# A search among crystals of space group Cm for a given volume per atom

This page tracks a search through 11 crystals of space group Cm for a volume per atom of 9.654 Å³ within 0.700 Å³, with each candidate calculated separately in SIESTA at the PBE level. Below, each candidate is shown with its mean atomic mass, known beforehand.

| candidate | mean atomic mass (u) |
|---|---|
| WMo2Si5Ge | 65.42 |
| Ga4SbP3 | 61.70 |
| ScAl2GaSiO8 | 24.98 |
| ZrHf2SiO8 | 50.36 |
| Al2In3Sb2P3 | 73.49 |
| Al5SbAs3P3 | 47.86 |
| ScAl2GaN4 | 28.08 |
| Cd2SeS | 83.96 |
| Co3Ni3Sn4TeS3 | 75.11 |
| CrAlB3 | 22.28 |
| Al3Ga2InP6 | 43.42 |

For crystals of space group Cm, earlier results suggest that the mean atomic mass and the volume per atom mostly rise together, so those with a higher mean atomic mass tend to have a larger volume per atom. This guides the choice.

1. A first calculation for Ga4SbP3 gives a volume per atom of 23.306 Å³.
2. Because the result is too high, we choose ScAl2GaSiO8 next, whose mean atomic mass of 24.98 u is lower. Its value is 10.250 Å³.

This is the crystal we were looking for, so the search ends here, after two runs.